The task is to find, among 13 crystals that contain bismuth, one with a formation energy of -0.598 eV/atom, within 0.070 eV/atom. Candidates are calculated one by one with HSE06 in the unnamed code. The following table gives the mean atomic mass, known in advance, for all candidates:

| candidate | structure | mean atomic mass (u) |
|---|---|---|
| Ba2Na4SrCaBi4 | C2/m | 110.85 |
| Li2In4Bi2SeS3 | C2 | 88.86 |
| Cd2Ag3BiO6 | C2/m | 71.12 |
| Ba2SrCaLi4Bi4 | C2/m | 105.50 |
| Bi7Sb | R3m | 198.08 |
| YBi3Se2O4 | Amm2 | 93.78 |
| Ba2SrCaCu4Bi4 | C2/m | 124.37 |
| AlGa3Bi3As | Pmm2 | 117.25 |
| Lu2BiP | P4/nmm | 147.47 |
| LuBiO4 | I4_1/a | 74.66 |
| AlGa2Cd3Bi3Te3 | Cm | 126.12 |
| MgBi2O6 | C2/m | 59.81 |
| BiVO4 | I4_1/a | 53.99 |

We rely on a trend seen in crystals that contain bismuth. There, the formation energy is mostly higher when the mean atomic mass is higher. The trend applies only to crystals that contain bismuth. First comes AlGa3Bi3As. The calculated formation energy is -0.121 eV/atom. Too high. Next comes Li2In4Bi2SeS3, whose mean atomic mass is lower at 88.86 u. Its result is -0.623 eV/atom. This crystal is the one we were looking for. The search ends after two runs.